Tuning the Fermi velocity of LaS (rock salt) through the pressure

Which pressure brings the Fermi velocity of LaS (rock salt) to 7.32 ×10⁵ m/s, give or take 0.01 ×10⁵ m/s? The answer comes from PBE+SOC calculations in GPAW. All structures were first relaxed with PBEsol, and these relaxed structures were used here. At present, the runs are limited to 0, 0.5, 1 and 1.5 GPa.

First, at 0 GPa: 7.19 ×10⁵ m/s.

Starting from an end of the range produced a value that was too low, so all remaining candidates lie on one side. Next in line is 0.5 GPa, with a result of 7.24 ×10⁵ m/s.

A linear estimate from the previous two runs gives about 1.30 GPa. Next comes 1.5 GPa, the nearest available setting, with 7.32 ×10⁵ m/s.

That result is close enough to 7.32 ×10⁵ m/s, and the search stops after three runs.

For reference, the runs described above appear in the following table in the sequence in which they were performed.

```json
[
  {"pressure (GPa)": 0, "mean Fermi velocity (×10⁵ m/s)": 7.19},
  {"pressure (GPa)": 0.5, "mean Fermi velocity (×10⁵ m/s)": 7.24},
  {"pressure (GPa)": 1.5, "mean Fermi velocity (×10⁵ m/s)": 7.32}
]
```